Matching a wanted ionisation energy among films that contain oxygen

The task is to find, among 11 films that contain oxygen, one with an ionisation energy of 4.8 eV within 0.1 eV. The ionisation energy is calculated with PBE+D3 in CP2K 2026.2, candidate by candidate. The structures used here had been relaxed with PBEsol. Earlier calculations give the following band gap for the candidates:

| candidate | crystal structure | film | band gap (eV) |
|---|---|---|---|
| GeSnO4(010) | Cmmm | 13.1 Å | 1.0 |
| SnO2(010) | Pbca | 14.5 Å | 1.3 |
| AlInCdO4(11-20) | R3m | 8.3 Å | 1.3 |
| MgZnO2(010) | Cm | 8.2 Å | 2.1 |
| Cu2O(111) | Pn-3m | 9.8 Å | 0.6 |
| SnPbOF2(100) | Pmmn | 11.9 Å | 2.5 |
| AlGaO3(100) | C2/m | 17.5 Å | 3.2 |
| AlInCu2O4(11-20) | P-3m1 | 7.7 Å | 0.2 |
| Si6As2N4O3(010) | – | 8 Å, As at the surface | 0.8 |
| MgZn3O4(11-20) | P3m1 | 4.9 Å | 1.9 |
| CdO(11-20) | wurtzite | 5.5 Å | 0.9 |

In earlier results for films that contain oxygen, the ionisation energy is mostly higher where the band gap is larger. This is used to pick candidates.

Starting with SnPbOF2(100), we obtain an ionisation energy of 5.9 eV. Too high. We move to a smaller band gap and take MgZn3O4(11-20) (1.9 eV), which gives 5.9 eV. Since the value is too high, we pick GeSnO4(010), whose band gap is smaller at 1.0 eV. The result is 7.4 eV. With GeSnO4(010), the value moved away from the target despite the guide, so band gap does not account for everything. Further candidates follow. Since the value is too high, we pick AlInCu2O4(11-20), whose band gap is smaller at 0.2 eV. The result is 4.4 eV. A linear estimate from the last two results places the target near a band gap of 0.3 eV. The closest remaining candidate is Cu2O(111), at 0.6 eV, which gives 4.9 eV. This crystal fits the target within tolerance, so the search stops here.